Which strain along [11-20] under uniaxial stress brings the volume per atom of Zr3HfWC5 (R3m) to 12.08 Å³, within 0.02 Å³? Calculations with PET-OMAD-S in UPET can answer this. Runs are possible at -3, -1.5, 0, +1.5 and +3 % and at no other settings.

At 0 %, the calculation gives 12.00 Å³. At this point the result is too low. It is known that stretching a crystal usually gives it more volume, so the search moves to +1.5 %. This gives 12.09 Å³. With the result inside the tolerance, the search stops at this point.